## Adjusting strain along [001] under uniaxial stress to reach a target mean nearest-neighbour distance for PdO2 (I4_1/amd)

At which strain along [001] under uniaxial stress does the mean nearest-neighbour distance of PdO2 (I4_1/amd) come to 2.003 Å within 0.001 Å? This was determined from a series of CHGNet 0.3.0 calculations performed with the chgnet package. Runs are available at -1.5, -1, -0.5 and 0 % and at no other settings.

The initial setting of 0 % results in 2.010 Å. The value obtained so far is too high. Since stretching a crystal usually moves its atoms apart, the next run was made at -0.5 %, which gives 2.003 Å. This meets the target within the tolerance, and the search is therefore complete.